Search over share of Ti replaced by Hf for Ti2SiGe (Pmmm). Goal: lattice parameter c = 4.7367 Å within 0.0300 Å. Runs: PBE, CP2K 2026.2. Runs are available only at 0, 25, 50, 75 and 100 %.

First run at 100 % gives 4.9691 Å. Result of the first run is above the target. That run already sat at the limit of the range, so the search can only move one way. 50 % gives 4.7347 Å. The result is close enough to 4.7367 Å. Search ends. Interpolation between the bracketing runs gives about 50.4 % for 4.7367 Å.